## Screening crystals that contain germanium for a given minimum direct gap

This section looks for a minimum direct gap of 1.5 eV, within 0.3 eV, among 13 crystals that contain germanium. We compute the minimum direct gap of each candidate separately, with GLLB-SC in GPAW. The geometries come from an earlier relaxation with PBEsol.

The known mean atomic mass of the candidates is as follows.

| candidate | structure | mean atomic mass (u) |
|---|---|---|
| SiGeO4 | C222_1 | 27 |
| Al2SiGeO7 | Cm | 24 |
| Ge2SnSe3 | Cm | 83 |
| Si4GeC5 | I-4 | 25 |
| Si2Ge | P3m1 | 43 |
| Y2MoGeS8 | I-4m2 | 50 |
| Ge2Sb2Te4Se | Cm | 109 |
| Li4SiGeO6 | Cm | 19 |
| Ge2SnN4 | R3m | 46 |
| Si3Ge3Sn2 | Cm | 67 |
| HfSiGe4N8 | R3m | 44 |
| Mg4SiGeSn2N8 | P1 | 34 |
| Si3Ge2C3 | Fmm2 | 33 |

Among crystals that contain germanium, earlier results link a higher mean atomic mass to a smaller minimum direct gap in most cases. This guides the search.

1. We start with Al2SiGeO7. The calculated minimum direct gap is 6.6 eV.
2. This is too high. So a crystal with a higher mean atomic mass is next: Ge2SnSe3, with a mean atomic mass of 83 u. It gives 0.4 eV.
3. A straight line through the last two results puts the target at a mean atomic mass of about 73 u. Of the crystals left, Si3Ge3Sn2 comes nearest, with 67 u. It gives 0.4 eV.
4. The result is too low. We turn to a lower mean atomic mass and choose Y2MoGeS8 (50 u). It yields 1.7 eV.

This meets the target of 1.5 eV, so the search ends here.